I wanted to find the pressure at which NbN (NiAs type) has a c-axis Drude plasma energy of 3.930 eV (tolerance 0.010 eV), so I ran the unnamed code with PBEsol at several settings. Of all the settings, only 0, 4, 8 and 12 GPa are open to me for runs.

My first run, at 0 GPa, gave 3.909 eV.

The value from my first run was too low, and that run had used the last setting available in that direction. That left one side only, so I tried 8 GPa and got 4.007 eV.

With 0 GPa and 8 GPa on either side of the target, the next run was at 4 GPa. It gave 3.959 eV.

I could not find a setting within the tolerance. The target, 3.930 eV, lies between what I got for 0 GPa and for 4 GPa, which are next to each other in the list. 0 GPa is closer, with 3.909 eV, and linear interpolation suggests the target would be reached near 1.7 GPa.

For reference, this table lists every run from above in the order it was made.

\begin{tabular}{lr}
\hline
pressure (GPa) & c-axis Drude plasma energy (eV) \\
\hline
0 & 3.909 \\
8 & 4.007 \\
4 & 3.959 \\
\hline
\end{tabular}